Using PBEsol in VASP, we went through 9 crystals that contain tin one candidate at a time, looking for one with a volume per atom of 22.438 Å³, within 0.600 Å³. We start from the mean atomic mass, known in advance for all candidates:

```
candidate            mean atomic mass (u)
Ba3HfSn2S9 (Cmmm)                      74
Hf2GeSnO8 (Cmm2)                       56
CuAg2Sn (P-6m2)                        99
Ni2Cu3Pd4Sn3 (P3m1)                    91
VMoSn2O8 (Imm2)                        43
Hf3Sn3N8 (R-3m)                        72
SnSiO4 (P-42_1m)                       35
GeSn3O8 (R-3)                          46
SiGe3Sn2 (P3m1)                        81
```

In earlier results for crystals that contain tin, candidates with a higher mean atomic mass mostly also had a larger volume per atom, so we let the mean atomic mass steer the search.

1. Calculating SiGe3Sn2 first, we find a volume per atom of 26.156 Å³.
2. The result exceeds the target, which points to a lower mean atomic mass. We therefore take Ba3HfSn2S9 (74 u) and obtain 24.759 Å³.
3. From a linear estimate based on the last two results, the target corresponds to a mean atomic mass near 62 u. The closest remaining candidate is Hf2GeSnO8 (56 u), which yields 11.576 Å³.
4. Drawing a straight line through the last two points, we expect the target at a mean atomic mass of roughly 71 u. Hf3Sn3N8, at 72 u, is the nearest of those remaining and gives 13.130 Å³.

At this point the search ends without a match. Going by the results so far and the rule that guided the search, the crystal we are looking for should have a mean atomic mass between 72 u and 74 u, yet none of the untried candidates falls in that range. The closest we came was Ba3HfSn2S9, with 24.759 Å³.